## Finding the pressure that gives TiRu (CsCl type) a chosen change in volume per atom

The aim is to find the pressure at which TiRu (CsCl type) has a change in volume per atom of -1.26 %, to within 0.09 %. Each trial setting is calculated with PBEsol using Quantum ESPRESSO 7.5. Runs are available at 1.5, 3, 4.5 and 6 GPa and at no other settings.

Starting at 6 GPa, we get a result of -2.40 %. With the starting setting at the edge of what is available and its result below the target, the search can only proceed in one direction. It moves to 3 GPa, where the calculation returns -1.24 %. That is within the tolerance, and the search stops here, after two runs in total.